Selection from crystals that contain oxygen by band gap

To identify which of 9 crystals that contain oxygen reaches a band gap of 3.2 eV within 0.2 eV, the band gap is calculated candidate by candidate with r2SCAN+D4 as implemented in VASP. Prior to these calculations, the structures were relaxed with PBEsol.

Known values of the mean atomic mass for the candidates are collected in the following table.

```
candidate,mean atomic mass (u)
SiO2 (P6_222),20
Na2SiO3 (Cmc2_1),20
Mg2CdO3 (C2/m),35
SiO2 (rutile),20
RbNaCO3 (P3m1),28
Cd3S3O10 (P2_1),37
GaInO3 (R3c),47
SiO2 (I-42d),20
AlGaIn2O4 (P-3m1),49
```

Among crystals that contain oxygen, a higher mean atomic mass has been found in earlier results to go mostly with a smaller band gap, and the selection was guided accordingly. Calculation of SiO2 (rutile) as the first candidate yields 6.4 eV. The value is too high, and Cd3S3O10, having a higher mean atomic mass of 37 u, is therefore examined. It gives 4.1 eV. A straight-line estimate through the latest two results gives a mean atomic mass of about 44 u. Of the candidates not yet calculated, GaInO3 lies nearest, at 47 u, and yields 2.4 eV. No further crystal was identified. From the results obtained so far and the rule used to guide the search, the desired crystal is expected to have a mean atomic mass between 37 u and 47 u, yet none of the remaining candidates falls in this interval. The closest value was found for GaInO3, at 2.4 eV.